From a set of 12 crystals of space group C2, a crystal with a Debye temperature of 303.78 K, within 9.00 K, is to be found by successive EAM calculations with LAMMPS 22 Jul 2025. The mean atomic mass of each candidate, known beforehand, is listed below.

```
candidate   mean atomic mass (u)
CoNi3Pd2                   74.64
W3Mo5                     128.91
Ag3Au2Pt                  152.10
Co3NiCu4                   61.21
Pd5Pt3Mo4                 125.10
CoCu                       61.24
Pd3Pt5Mo4                 139.87
CoNiCu                     60.39
FeNi2Pd2Pt                 96.86
Pd7PtMo4                  110.32
AgAu2Pt3                  181.17
Co4Ag                      68.72
```

Candidates are selected on the basis that, for crystals of space group C2, earlier results mostly link a higher mean atomic mass with a lower Debye temperature. A value of 388.86 K is obtained for CoCu, the first candidate. A higher mean atomic mass is sought next because the value is too high, and FeNi2Pd2Pt, with a mean atomic mass of 96.86 u, gives 300.13 K. The target of 303.78 K is thus met by this crystal, and no further candidates were examined.